## How the biaxial strain in the (100) plane can be chosen to give CaSO4 (Cmcm) a required minimum direct gap

In this example we ask at which biaxial strain in the (100) plane the minimum direct gap of CaSO4 (Cmcm) reaches 7.25 eV, within 0.01 eV. We answer the question with calculations using r2SCAN+rVV10 in VASP. All structures had been relaxed beforehand, using PBEsol. The available settings are limited to -0.5, 0, +0.5 and +1 %, and the answer must be sought among these.

The first run, at 0 %, gives 7.30 eV. We are above the target, and from one result we cannot yet tell the direction. We therefore calculate at +1 % as well, with the result 7.19 eV. A linear estimate from the last two runs places the target near +0.45 %. The closest setting we can use is +0.5 %, and there the result is 7.25 eV. This lies within the tolerance, and we stop the search at this point.